Matching a wanted electron affinity within a set of films that contain tellurium

Which of 9 films that contain tellurium has an electron affinity of 4.075 eV, within 0.030 eV? The electron affinity is calculated for one candidate at a time with r2SCAN in VASP 6.6.1. The band gap of each candidate is known from earlier calculations and is listed below.

```json
[
  {"candidate": "RuTe2(001)", "crystal structure": "Pa-3", "film": "12.8 Å", "band gap (eV)": 0.55},
  {"candidate": "ZnCd2Te3(100)", "crystal structure": "Imm2", "film": "8.9 Å", "band gap (eV)": 1.97},
  {"candidate": "ZnCd4Te4Se(11-20)", "crystal structure": "R3m", "film": "8.9 Å", "band gap (eV)": 1.81},
  {"candidate": "Sc2GeTe4(100)", "crystal structure": "I-4m2", "film": "5.8 Å", "band gap (eV)": 0.94},
  {"candidate": "MgCd4Te4S(010)", "crystal structure": "Cm", "film": "4.6 Å", "band gap (eV)": 2.59},
  {"candidate": "MgPbTeSe(11-20)", "crystal structure": "R3m", "film": "6.4 Å", "band gap (eV)": 1.00},
  {"candidate": "MgZnTe2(11-20)", "crystal structure": "P3m1", "film": "4.4 Å", "band gap (eV)": 3.36},
  {"candidate": "MgTe2(110)", "crystal structure": "Pa-3", "film": "7.4 Å", "band gap (eV)": 1.16},
  {"candidate": "Cd2TeS(11-20)", "crystal structure": "R3m", "film": "4.4 Å", "band gap (eV)": 2.47}
]
```

Earlier results for films that contain tellurium show that those with a larger band gap mostly have a smaller electron affinity. This relation guides the choice of the next candidate. Calculation begins with ZnCd2Te3(100), which gives 3.561 eV. The value lies below the target. Moving to a smaller band gap, the next choice is MgPbTeSe(11-20) (band gap: 1.00 eV), with the result 3.789 eV. Being too low, the last result points to a smaller band gap. RuTe2(001), with 0.55 eV, is calculated next and gives 4.492 eV. From the last two results, a straight line indicates a band gap of roughly 0.82 eV. Sc2GeTe4(100), whose band gap of 0.94 eV is nearest among those left, gives 4.132 eV. For the target of 4.075 eV, the band gap should lie between 0.94 eV and 1.00 eV, according to the results obtained and the rule applied throughout the search. No untried candidate falls within that window, and the search therefore ends here without a result. The closest value, 4.132 eV, was found for Sc2GeTe4(100).